At which share of Li replaced by Na does the mean nearest-neighbour distance of LiCl (rock salt) reach 2.765 Å, within 0.010 Å? Calculations with PET-OMat-S in UPET should answer this. Only a fixed set of settings can be run here: 0, 25, 50, 75 and 100 %.

We start at 75 % and get 2.795 Å. The value is above the target. To see which way the setting acts, we try 25 % and get 2.659 Å. The target lies between the results at 25 % and 75 %, so the next run is at 50 %. It gives 2.732 Å. No setting meets the target. 50 % and 75 % are neighbours, and 2.765 Å lies between their results, but neither is within the tolerance. The closest is 75 %, at 2.795 Å. A straight line between the two reaches 2.765 Å at about 63 %.